Which pressure brings the lattice parameter a of Nb2W2Se7S (P3m1) to 3.26 Å, within 0.01 Å? The answer is sought with LDA in VASP 6.6.1. Calculations are available only at the following settings: 0, 2, 4 and 8 GPa.

Starting at 8 GPa, the run gives 3.23 Å.

The value so far is too low. Since pressure usually shortens the lattice parameters, the next run moves to 2 GPa, which gives 3.29 Å.

A straight line through the last two runs reaches the target at about 5.0 GPa. The nearest available setting is 4 GPa, which gives 3.27 Å.

That falls within the tolerance, which ends the search. It took three runs in total.

For reference, the runs are repeated below in the sequence in which they were performed.

```
pressure (GPa)	a (Å)
8	3.23
2	3.29
4	3.27
```